Here 10 crystals of three elements are checked one at a time for a bulk modulus of 40 GPa, to within 10 GPa, using PBE in VASP 6.6.1.

From earlier calculations, we already know the volume per atom of every candidate. The table lists them.

\begin{tabular}{lr}
\hline
candidate & volume per atom (Å³) \\
\hline
TiWN (P31m) & 12.22 \\
TaVO4 (Cmmm) & 11.29 \\
Nb3CN2 (P-6m2) & 11.12 \\
Al3AsN2 (P3m1) & 13.92 \\
Si2N2O (Cmc2\_1) & 12.18 \\
MnInCu2 (Heusler) & 14.95 \\
Cs2CdCl4 (I4/mmm) & 35.43 \\
AlCoAg (P3m1) & 14.52 \\
Li6MnCl8 (Fm-3m) & 18.53 \\
TaNi2Si (P4mm) & 12.89 \\
\hline
\end{tabular}

For crystals of three elements, the volume per atom and the bulk modulus have mostly moved in opposite directions in earlier results. So we pick candidates with that in mind.

1. The first candidate is TaVO4. Its bulk modulus comes out at 203 GPa.
2. That is above the target. A crystal with a larger volume per atom should help, so Li6MnCl8 (18.53 Å³) is next, giving 28 GPa.
3. The last result sits below the target. Next comes MnInCu2, with its smaller volume per atom of 14.95 Å³, and it gives 103 GPa.

The search stops here without a match. Going by the results so far and the rule behind the search, the crystal we want should have a volume per atom between 14.95 Å³ and 18.53 Å³, but none of the untried candidates falls in that range. The closest result was for Li6MnCl8, at 28 GPa.